Using PBE in VASP, we search for the pressure at which the change in volume per atom of HgSiN2 (P3m1) comes to -1.84 %, allowing a deviation of 0.20 %. The setting must come from the list 2.5, 5, 7.5 and 10 GPa, as these are the only values at which a run is possible.

At 5 GPa, the starting point, the calculation yields -3.37 %. Too low a value and only one run leave the direction open. A second calculation at 10 GPa returns -6.17 %. The last two runs, joined by a straight line, point to roughly 2.3 GPa. We choose 2.5 GPa, the nearest available setting, and find -1.77 %. Here the result reaches the target of -1.84 % within the tolerance, and the search ends.